## Screening crystals of space group P2/m for a target effective hole mass

Target: an effective hole mass of 0.786 mₑ, within 0.020 mₑ, among 9 crystals of space group P2/m. Calculations run one candidate at a time, with LDA in GPAW. The crystal structures had been relaxed with PBE+D3(BJ) before these calculations.

Known minimum direct gap of the candidates, taken from earlier calculations:

```
candidate  minimum direct gap (eV)
MgZnI4                       2.230
MgZnCl4                      4.157
SnPb3I8                      1.837
SiSnS4                       1.026
ZrTiN2Cl2                    1.518
WMoTeSe3                     0.960
MgZnBr4                      3.125
ScAgBr4                      1.240
ZrPtS4                       0.706
```

Among crystals of space group P2/m, a larger minimum direct gap has mostly gone with a larger effective hole mass in earlier results, so that guides which candidate to try.

First candidate: SiSnS4, with an effective hole mass of 0.630 mₑ.

To raise the result, the next crystal has a larger minimum direct gap: SnPb3I8, at 1.837 eV. Its calculation gives 0.967 mₑ.

The last two results give a linear estimate of about 1.401 eV for the minimum direct gap. Among the remaining crystals ZrTiN2Cl2 is closest, at 1.518 eV. It gives 0.780 mₑ.

This is the crystal sought, and the search ends.